Number of layers as a control on the minimum direct gap of MgI2 (CdI2 type)

We ask at which number of layers the minimum direct gap of MgI2 (CdI2 type) reaches 3.886 eV, within 0.006 eV, and answer this with calculations using PBE+D3 in Quantum ESPRESSO 7.5. The crystal structures rest on a relaxation with r2SCAN+D3(BJ), carried out before the present calculations. Only the settings 1, 2, 3 and 4 layers enter the calculations, so the answer must come from among them.

The first run, at 1 layer, gives 4.075 eV. With the first run at the edge of the range and its value too high, every remaining candidate lies on one side. The search turns to 3 layers and obtains 3.885 eV. The search ends at 3 layers, where 3.885 eV meets the target after two runs.